At which share of In replaced by Ga does the density of In2AsP (P-4m2) reach 4.588 g/cm³, within 0.020 g/cm³? Calculations with SevenNet-0 in SevenNet answer this. The calculations are limited to 0, 25, 50, 75 and 100 %.

First result: 4.754 g/cm³, at 75 %. This exceeds the target, but a single run cannot show the direction. At 100 %, the second run yields 4.600 g/cm³. This lies close enough to the target of 4.588 g/cm³, and the search is complete after two runs.